# Finding the pressure at which Cd4Te2SeS (Pm) has the desired lattice parameter a

At what pressure does the lattice parameter a of Cd4Te2SeS (Pm) reach 7.203 Å, within 0.004 Å? This is determined by calculations with PBEsol in CP2K 2026.2. Calculations are possible at 0, 0.5, 1 and 2 GPa and at no other settings.

Starting at 0 GPa, the result is 7.250 Å. As pressure usually shortens the lattice parameters, and the present result is too high, the setting 1 GPa lies on the appropriate side. Its run gives 7.204 Å. This value meets the tolerance, and no further runs are needed.